Biaxial strain in the (0001) plane as a means to set the mean nearest-neighbour distance of Ti5CN4 (R-3m)

At which biaxial strain in the (0001) plane does the mean nearest-neighbour distance of Ti5CN4 (R-3m) come to 2.123 Å, within 0.002 Å? This is answered with PBEsol in Quantum ESPRESSO. Values can be obtained at -2, -1, 0, +1 and +2 %, but not in between.

At 0 %, the first run gives 2.106 Å. The result so far is too low. Since stretching a crystal usually moves its atoms apart, the next setting is +2 %. It gives 2.124 Å. The search ends here. At +2 %, the value is 2.124 Å, within the tolerance. It took two runs. By interpolation between the runs, 2.123 Å itself would lie at about +1.89 %.